## Reaching a wanted density in ZrTiS4 (P-3m1) by adjusting the biaxial strain in the (0001) plane

Our aim is to find the biaxial strain in the (0001) plane at which ZrTiS4 (P-3m1) has a density of 3.62 g/cm³, within 0.01 g/cm³. To this end we carry out a series of SevenNet-0+D3(BJ) calculations in SevenNet. The only settings at which we can run the calculation are 0, +1, +2 and +3 %.

Starting at 0 %, we obtain 3.72 g/cm³. So far the result is too high. Physics tells us that stretching a crystal usually lowers its density, and following that hint we move to +2 %, where the value comes out at 3.62 g/cm³. That falls within the tolerance, so no further runs are needed, and the search is complete after two runs.